**The hunt through crystals that contain palladium for a given Fermi velocity**

To find which of 12 crystals that contain palladium reaches a Fermi velocity of 8.3 ×10⁵ m/s, to within 0.3 ×10⁵ m/s, the candidates go through WC calculations in Elk 10.4.9 one at a time. The atomic positions and cell shapes were taken from PBEsol relaxations done beforehand. The mean atomic masses of all candidates are known from the start:

| candidate | structure | mean atomic mass (u) |
|---|---|---|
| Li2InPd | F-43m | 58.8 |
| FePd | P4/mmm | 81.1 |
| NiPd2Sn | P4/mmm | 97.6 |
| HfPdSn | half-Heusler | 134.5 |
| TiPd3 | Cu3Au type | 91.8 |
| Cu3Pd | Cu3Au type | 74.3 |
| Li2PdSb | F-43m | 60.5 |
| Li2AlPd | F-43m | 36.8 |
| Pd3Pb | Cu3Au type | 131.6 |
| Li2GaPd | F-43m | 47.5 |
| CuPd | CsCl type | 85.0 |
| InPd | CsCl type | 110.6 |

Among crystals that contain palladium, a higher mean atomic mass has mostly gone with a lower Fermi velocity in earlier results, and the search uses this to pick candidates. Calculated first, TiPd3 yields a Fermi velocity of 2.5 ×10⁵ m/s. The value is below the target, so the next choice is Li2AlPd, with a lower mean atomic mass of 36.8 u, and it gives 8.6 ×10⁵ m/s. This crystal meets the target, and the search stops here.